This page tracks a search among 12 tellurium-doped crystals that contain phosphorus. The goal is a substitution energy of 2.011 eV, give or take 0.100 eV. Candidates are calculated one by one with PBEsol in the unnamed plane-wave code. The table below shows the distance to the site's neighbours for each candidate. These values come from earlier calculations.

| candidate | crystal structure | defect | mean distance to neighbours (Å) |
|---|---|---|---|
| AlInAsP | Pmm2 | Te-doped, cell of 32 atoms | 2.7844 |
| FeP | Pnma | Te-doped, +4.5% biaxial strain in the (001) plane, cell of 32 atoms | 2.4604 |
| Pd3P | Pnma | Te-doped, cell of 32 atoms | 2.6006 |
| Ta2WMoP4 | Amm2 | Te-doped, cell of 24 atoms | 2.6380 |
| Cu3PS4 | Pmn2_1 | Te-doped, cell of 32 atoms | 2.4800 |
| YAlAsP | Pmm2 | Te-doped, cell of 32 atoms | 2.8658 |
| AlIn4Sb2P3 | R3m | Te-doped, cell of 30 atoms | 2.7985 |
| Ga3InP4 | Amm2 | Te-doped, cell of 32 atoms | 2.7052 |
| RuP3 | P-1 | Te-doped, cell of 48 atoms | 2.4569 |
| CdP2 | Pna2_1 | Te-doped, cell of 24 atoms | 2.5925 |
| CdSiP2 | I-42d | Te-doped, cell of 32 atoms | 2.7161 |
| MgGeP2 | I-42d | Te-doped, cell of 32 atoms | 2.7322 |

The choice is guided by earlier results for tellurium-doped crystals that contain phosphorus. They show that a larger distance to the site's neighbours mostly comes with a lower substitution energy.

1. We start with Te-doped RuP3. The result is 2.890 eV.
2. The result is above the target. The next candidate should have a larger distance to the site's neighbours. We take Te-doped CdP2, whose distance to the site's neighbours is 2.5925 Å, and get 1.322 eV.
3. The value falls short. Te-doped Cu3PS4 has a smaller distance to the site's neighbours, namely 2.4800 Å. We calculate it and get 1.290 eV.
4. Te-doped Cu3PS4 went the wrong way. The distance to the site's neighbours alone does not decide the outcome. Since the value is too low, we look for a smaller distance to the site's neighbours. Te-doped FeP has 2.4604 Å. It gives 1.969 eV.

This is the crystal the search was after. It took four runs to find it.